At what strain along [100] under uniaxial stress does the Fermi velocity of TiTa (Cmmm) come to 3.645 ×10⁵ m/s, to within 0.004 ×10⁵ m/s? I looked for it with PBEsol, run in VASP. Any run would have to use one of -1.5, 0, +1.5 and +3 %.

I started at +1.5 %. That gives 3.593 ×10⁵ m/s. The value is below the target. With a single run the direction is unclear, so I tried 0 %. That gives 3.610 ×10⁵ m/s.

The last step helped, but not enough. -1.5 %, further along, gives 3.645 ×10⁵ m/s. That result meets the target within the tolerance. No further runs are needed.

Below are all the runs I just described, in the order they were made.

| strain (%) | mean Fermi velocity (×10⁵ m/s) |
|---|---|
| 1.5 | 3.593 |
| 0 | 3.610 |
| -1.5 | 3.645 |